Which of 15 films that contain sulfur has an ionisation energy of 5.87 eV, within 0.09 eV? The ionisation energy is calculated with HSE06@PBE in GPAW, one candidate at a time. Before these calculations, the structures were relaxed with PBEsol.

The following table lists the band gap of each candidate, taken from earlier calculations.

```json
[
  {"candidate": "HfSnS4(100)", "crystal structure": "P2_1", "film": "18.6 Å", "band gap (eV)": 1.353},
  {"candidate": "BaSrSn2S4(010)", "crystal structure": "–", "film": "12 Å, Sr at the surface", "band gap (eV)": 2.368},
  {"candidate": "BaS2(010)", "crystal structure": "C2/c", "film": "9.4 Å", "band gap (eV)": 2.865},
  {"candidate": "Pb2SeS(11-20)", "crystal structure": "P3m1", "film": "7.6 Å", "band gap (eV)": 2.114},
  {"candidate": "Ga2SeS2(010)", "crystal structure": "Cc", "film": "9.8 Å", "band gap (eV)": 2.515},
  {"candidate": "Y2SO2(11-20)", "crystal structure": "P-3m1", "film": "3.8 Å", "band gap (eV)": 3.858},
  {"candidate": "Pb6SeS5(010)", "crystal structure": "C2/m", "film": "12.6 Å", "band gap (eV)": 1.445},
  {"candidate": "MgCdSeS(11-20)", "crystal structure": "P3m1", "film": "12.5 Å", "band gap (eV)": 3.081},
  {"candidate": "SnS(110)", "crystal structure": "Pnma", "film": "5.6 Å", "band gap (eV)": 1.331},
  {"candidate": "CaSO4(110)", "crystal structure": "F-43m", "film": "9.0 Å", "band gap (eV)": 5.787},
  {"candidate": "Zn2SeS(010)", "crystal structure": "Cm", "film": "9.7 Å", "band gap (eV)": 3.194},
  {"candidate": "InTlS2(11-20)", "crystal structure": "R-3m", "film": "3.8 Å", "band gap (eV)": 2.541},
  {"candidate": "CdZnS2(11-20)", "crystal structure": "P3m1", "film": "5.9 Å", "band gap (eV)": 3.332},
  {"candidate": "Ge3Sn3Te3SeS2(010)", "crystal structure": "Cm", "film": "6.2 Å", "band gap (eV)": 0.866},
  {"candidate": "InS(001)", "crystal structure": "Pnnm", "film": "7.9 Å", "band gap (eV)": 1.923}
]
```

Among films that contain sulfur, a larger band gap has mostly gone with a higher ionisation energy in earlier results, and the search uses this as a guide.

For the first candidate, CaSO4(110), the calculated ionisation energy is 8.01 eV. This is too high, so a crystal with a smaller band gap is next: CdZnS2(11-20), whose band gap is 3.332 eV. It gives 6.84 eV. According to a straight line through the last two results, a band gap of about 1.297 eV should meet the target. The closest of the remaining crystals is SnS(110), with 1.331 eV, which gives 5.47 eV. A straight line through the last two results puts the target at a band gap of about 1.915 eV. Of the candidates left, InS(001) comes nearest (1.923 eV), and it gives 5.92 eV. This crystal is the one that was looked for, and the search ends after four runs.